We want the biaxial strain in the (0001) plane at which MgZnSe2 (P3m1) has a volume per atom of 24.046 Å³, to within 0.050 Å³. The runs below use PBEsol in VASP 6.6.1. For this question, the choice is limited to -1.6, -0.8, 0, +0.8 and +1.6 %, since those are the only settings at which runs are possible.

Run 1 is at 0 % and yields 24.257 Å³.

The current value is too high, and stretching a crystal usually gives it more volume. This points to −1.6 % as the next setting. The run gives 23.773 Å³.

From a linear estimate through the last two points, the target should be reached at roughly −0.70 %. Running at the nearest setting, −0.8 %, gives 24.015 Å³.

This is acceptably close to the target of 24.046 Å³, so the search is complete.